## Screening films with (11-20) faces by ionisation energy: a guide for beginners

Here we search among 10 films with (11-20) faces for a crystal with an ionisation energy of 5.64 eV, give or take 0.07 eV. Each candidate is calculated separately with PBEsol+D3(BJ) in SIESTA 5.4.2. The structures used here were not relaxed with the same method but had been relaxed beforehand with r2SCAN.

The band gap of each candidate is already known from earlier calculations, and the table below lists it.

<table>
<tr><th>candidate</th><th>crystal structure</th><th>film</th><th>band gap (eV)</th></tr>
<tr><td>ZnSiO3(11-20)</td><td>R3m</td><td>11.0 Å</td><td>2.85</td></tr>
<tr><td>Al3GaP2N2(11-20)</td><td>P3m1</td><td>8.7 Å</td><td>1.00</td></tr>
<tr><td>In5Sb2AsP2(11-20)</td><td>R3m</td><td>8.7 Å</td><td>0.97</td></tr>
<tr><td>KIO3(11-20)</td><td>R3m</td><td>6.2 Å</td><td>3.35</td></tr>
<tr><td>Cd4HgS5(11-20)</td><td>R3m</td><td>6.2 Å</td><td>1.75</td></tr>
<tr><td>GaInS3(11-20)</td><td>R3c</td><td>6.4 Å</td><td>1.18</td></tr>
<tr><td>InCdSbS(11-20)</td><td>R3m</td><td>11.0 Å</td><td>0.95</td></tr>
<tr><td>Ge(11-20)</td><td>P6_3/mmc</td><td>8.0 Å, H-capped</td><td>1.58</td></tr>
<tr><td>MgSiO3(11-20)</td><td>R3c</td><td>7.3 Å</td><td>3.53</td></tr>
<tr><td>AlIn2P2N(11-20)</td><td>P3m1</td><td>7.7 Å</td><td>0.97</td></tr>
</table>

We can let earlier results guide the search. Among films with (11-20) faces, those with a larger band gap have mostly also shown a higher ionisation energy.

To get started, we calculate In5Sb2AsP2(11-20) and obtain 4.81 eV.

That falls short of the target, so we move to a larger band gap and calculate Cd4HgS5(11-20) (1.75 eV). The result is 5.67 eV.

So this is the crystal we were looking for, with a result close enough to 5.64 eV. The search took two runs.